**The mean nearest-neighbour distance of CaF2 (fluorite) as a function of share of Ca replaced by Cd**

For CaF2 (fluorite), we want the share of Ca replaced by Cd at which its mean nearest-neighbour distance equals 2.3484 Å within 0.0006 Å. Runs with WC in Quantum ESPRESSO settle this. Only the settings 0, 25, 50, 75 and 100 % were available for the calculations.

Our first run is at 100 %, and it comes out at 2.3362 Å. Because the starting setting was already at the edge of the range, a result that is too low leaves the search with only one direction to move in. Trying 75 % next gives 2.3391 Å. We are closer, but not there yet, so we continue in the same direction to 25 %, which gives 2.3460 Å. From the last two runs, a linear estimate gives about 8 %. We take the nearest available setting, 0 %, and obtain 2.3484 Å. Since the result now agrees with the target within the tolerance, no further runs are needed.